Finding the right pressure for a chosen density in ScB2 (P6/mmm)

We look for the pressure that gives ScB2 (P6/mmm) a density of 4.127 g/cm³, within 0.010 g/cm³. Each run is an LDA calculation in SIESTA. Runs were possible at a fixed set of settings only. These were 0, 5, 10, 15 and 20 GPa.

We start at 10 GPa. The result is 4.021 g/cm³.

It is known that pressure raises the density. With the value too low, the search turns to 15 GPa. The result there is 4.097 g/cm³.

Right direction, too small a step. At 20 GPa, further on, the result is 4.171 g/cm³.

So the search stops here. The results for 15 GPa and 20 GPa, which are neighbours, enclose 4.127 g/cm³. Still, neither is within the tolerance. The closer result belongs to 15 GPa: 4.097 g/cm³. A straight line between the two would meet the target at about 17.0 GPa.